Screening films with (001) faces that contain carbon by density of states near the Fermi level

Target: a density of states near the Fermi level of 1.27 states/eV per atom, within 0.02 states/eV per atom. The candidates are 9 films with (001) faces that contain carbon. Their density of states near the Fermi level is calculated one by one with PBEsol in GPAW 26.7.0.

Each candidate already has a calculated mean nearest-neighbour distance. The values are as follows.

| candidate | crystal structure | film | mean nearest-neighbour distance (Å) |
|---|---|---|---|
| Co2C(001) | Pnnm | 5.7 Å | 1.84 |
| Zr2Ti3C5(001) | – | 11 Å, Zr at the surface | 2.14 |
| NbCrC2(001) | – | 9 Å, Cr at the surface | 2.04 |
| Zn2C(001) | P4_2/mnm | 4.9 Å | 1.92 |
| GeC(001) | rock salt | 10.8 Å | 2.14 |
| VC(001) | rock salt | 8.2 Å | 1.99 |
| ZrTa2C3(001) | I4/mmm | 20.3 Å | 2.20 |
| HfC(001) | rock salt | 16.1 Å | 2.27 |
| Si2C(001) | Fd-3m | 6.1 Å | 1.99 |

Earlier results cover films with (001) faces that contain carbon. In them, a lower density of states near the Fermi level usually accompanies a larger mean nearest-neighbour distance. That trend guides which candidate comes next.

GeC(001) is calculated first. Its density of states near the Fermi level is 0.34 states/eV per atom.

Too low. The next pick is Co2C(001), whose mean nearest-neighbour distance is smaller, at 1.84 Å. The result is 1.28 states/eV per atom.

It matches the target of 1.27 states/eV per atom. The search stops after two runs.